# Tuning the volume per atom of TiGa (P4/mmm) through the strain along [001] under uniaxial stress

The aim of this part of the work was to locate the strain along [001] under uniaxial stress for which the volume per atom of TiGa (P4/mmm) equals 15.950 Å³ within a tolerance of 0.010 Å³. The calculations were carried out with PBE in GPAW. Since runs are possible only at -2.4, -1.2, 0, +1.2 and +2.4 %, the answer is restricted to these values.

Starting at 0 %, we obtain 15.814 Å³. It is known that stretching a crystal usually gives it more volume. As the current result was too low, this pointed to +2.4 % as the next setting, and the run there gave 15.953 Å³. The result is thus within the tolerance, and the search concluded after two runs in total. If one interpolates between the runs, the target of exactly 15.950 Å³ is reached near +2.35 %.